To find which of 13 sheets that contain tungsten has a work function of 7.065 eV within 0.060 eV, we run PBEsol calculations in Quantum ESPRESSO, one candidate at a time.

For reference, the following table lists the mean nearest-neighbour distance of each candidate, taken from earlier calculations.

| candidate | mean nearest-neighbour distance (Å) |
|---|---|
| TaWMo2Se8 | 2.5297 |
| NbWS4 | 2.4108 |
| TaW2MoSe8 | 2.5320 |
| ZrW2MoSe8 | 2.5399 |
| WMoTe2S2 | 2.5180 |
| Pt2WS6 | 2.3842 |
| TiWSe4 | 2.5240 |
| Pt2WO6 | 1.9996 |
| Pt2WSe6 | 2.5052 |
| WTe2 | 2.7197 |
| NbWTe2S2 | 2.5175 |
| Ta2WMoS8 | 2.4124 |
| W3Se4 | 2.5371 |

Looking at earlier results for sheets that contain tungsten, a larger mean nearest-neighbour distance usually comes with a smaller work function. The search makes use of this. Our first calculation, for NbWTe2S2, yields 4.917 eV. The value falls short, so we move to Pt2WO6, with a smaller mean nearest-neighbour distance of 1.9996 Å, and obtain 7.087 eV. That makes it the crystal the search was after, and it ends after two runs.